**Selecting from crystals of space group Pmm2 that contain nickel by density of states near the Fermi level**

Among 8 crystals of space group Pmm2 that contain nickel, the search looks for a density of states near the Fermi level of 0.972 states/eV per atom, within 0.020 states/eV per atom. Each candidate receives its own calculation with PBE in the unnamed code.

For each candidate, the volume per atom is already known from earlier calculations:

```
candidate   volume per atom (Å³)
NiCuAg4Sn2                17.521
NiCuAg4Ge2                16.086
CoNiSi2                   11.464
MnFeCo2Ni4                11.221
TaCo2Ni                   12.556
CoNiSn2                   16.765
CoNiGe2                   13.098
MnNi2Pt                   12.704
```

In earlier results for crystals of space group Pmm2 that contain nickel, the density of states near the Fermi level is mostly lower when the volume per atom is larger. The candidates are chosen with this in mind.

The search starts with TaCo2Ni, whose density of states near the Fermi level comes out at 0.844 states/eV per atom. That is too low, so the next candidate has a smaller volume per atom: MnFeCo2Ni4, with a volume per atom of 11.221 Å³. It gives 0.964 states/eV per atom. The crystal therefore fits the target, which ends the search.